Thickness of a film with (0001) faces required for a target density of states near the Fermi level in Nb3Te4 (P6_3/m)

This section finds, by PBEsol calculations in VASP, the thickness of a film with (0001) faces at which the density of states near the Fermi level of Nb3Te4 (P6_3/m) comes within 0.02 states/eV per atom of 0.58 states/eV per atom. Calculations are available only at 3.6, 5.4, 7.2 and 9 Å.

The first run, at 5.4 Å, gives 0.62 states/eV per atom.

The value exceeds the target. One run does not show which way to go, so the next is at 7.2 Å, giving 0.64 states/eV per atom.

Since the result moved away from the target, the search turns to the other side, 3.6 Å, giving 0.57 states/eV per atom.

This meets the target within the tolerance. No further runs were made.